Task: among 10 point defects in crystals that contain nitrogen, find one with a change in volume per atom of -0.82 %, within 0.20 %. I compute one candidate at a time, using MACE-MPA-0+D3(BJ) in MACE 0.3.16. I start from the distances to the site's neighbours calculated earlier for each candidate.

| candidate | crystal structure | defect | mean distance to neighbours (Å) |
|---|---|---|---|
| Sc3AlN4 | R-3m | Sn-doped, cell of 32 atoms | 2.190 |
| ScAlN2 | P3m1 | 11.1% Si | 1.808 |
| Li16Nb2N8O | R-3 | Pb-doped, cell of 27 atoms | 2.778 |
| YScAlN3 | P3m1 | O-doped, cell of 24 atoms | 2.314 |
| Al2GaN3 | Cm | Zn-doped, cell of 36 atoms | 2.016 |
| Si3N4 | I-43d | Al-doped, cell of 28 atoms | 1.853 |
| Ge3N4 | I-43d | C-doped, cell of 28 atoms | 1.897 |
| AlIn2N3 | P3m1 | 16.7% C | 2.108 |
| AlGa5As2N4 | P3m1 | Se-doped, cell of 36 atoms | 2.478 |
| Sc2InN3 | P-3m1 | S-doped, cell of 24 atoms | 2.452 |

I rely on a trend seen in earlier results for point defects in crystals that contain nitrogen: a larger distance to the site's neighbours usually means a larger change in volume per atom. I begin with C-doped Ge3N4 and get a change in volume per atom of 0.51 %. That is above the target. Next is ScAlN2 with 11.1% Si, with a smaller distance to the site's neighbours of 1.808 Å. Result: -0.79 %. This is the crystal I was looking for.